**Dependence of the band gap of YClO (P4/nmm) on biaxial strain in the (110) plane**

Question: at which biaxial strain in the (110) plane does the band gap of YClO (P4/nmm) reach 5.580 eV, within 0.020 eV? The answer is obtained from rSCAN calculations in VASP. Structures: relaxed with PBE prior to the calculations reported here. Calculations are available only at 0, +1.5, +3 and +4.5 %.

Run 1: 0 %, result 5.639 eV. Run 1 was placed at a boundary setting and returned a value above the target. All remaining candidates lie on one side of it. The next run, at +1.5 %, returned 5.572 eV. This meets the target within the tolerance. No further runs were made.